At which biaxial strain in the (001) plane does the band gap of Si3Ge3N8 (Pm) come to 4.008 eV, within 0.020 eV? This was determined from r2SCAN calculations in VASP 6.6.1. It should be kept in mind that calculations are possible at -1.6, -0.8, 0, +0.8 and +1.6 % and at no other settings.

At 0 %, a value of 3.867 eV is obtained. Because the value lies below the target and the direction is unknown after one run, a run at −0.8 % followed. It gives 3.967 eV. Moving in the same direction, a run at −1.6 % was made, since the last step did not go far enough. It yields 4.016 eV. This falls within the tolerance, so the search is complete after three runs.

A summary of all runs, in the order of execution, is given here.

```
strain (%)  band gap (eV)
0                   3.867
−0.8                3.967
−1.6                4.016
```